At which biaxial strain in the (10-10) plane does EuSnN2 (P3m1) have a volume per atom of 17.80 Å³? A deviation of up to 0.01 Å³ is accepted. The search uses MACE-MPA-0 calculations run in MACE 0.3.16. Runs are possible only at the following settings: -3, -2, -1 and 0 %.

Run 1: 0 %. Result: 17.94 Å³.

The last result was too high. It follows from physics that stretching a crystal usually gives it more volume. The search accordingly proceeds to −2 %. The run gives 17.80 Å³.

This matches the target of 17.80 Å³ closely enough. The search ends.